Determination of the pressure at which Ti2Ta3NbC6 (C2) reaches a target lattice parameter b

Target: lattice parameter b of Ti2Ta3NbC6 (C2) equal to 9.36 Å, tolerance 0.01 Å. Variable: pressure. Method: PBE. Program: VASP 6.6.1. Runs are available only at the following settings: 0, 5, 10 and 20 GPa.

The first run is made at 0 GPa and gives 9.41 Å. The current result is too high. It is known that pressure usually shortens the lattice parameters. Accordingly, 5 GPa is chosen next. Result: 9.36 Å. The result agrees with the target of 9.36 Å within the tolerance. The search is complete after two runs.